## Search over pressure for the lattice parameter c of In3Au3Sb2N2 (P4mm)

The question was at which pressure the lattice parameter c of In3Au3Sb2N2 (P4mm) reached 10.77 Å, within 0.01 Å. It was answered with MACE-MPA-0 calculations in MACE 0.3.16. Runs were available for 0, 0.5, 1 and 2 GPa, and only for these.

Starting at 0 GPa, the calculation returned 10.93 Å.

The result up to this point was too high, and pressure usually shortens the lattice parameters. The search accordingly moved to 0.5 GPa, where the value was 10.85 Å.

A straight line through the last two runs reached the target at about 1.00 GPa. The nearest available setting was 1 GPa, which gave 10.78 Å.

Since this met the target within the tolerance, the search was complete after three runs.

The runs described above are listed below in the order in which they were carried out.

| pressure (GPa) | c (Å) |
|---|---|
| 0 | 10.93 |
| 0.5 | 10.85 |
| 1 | 10.78 |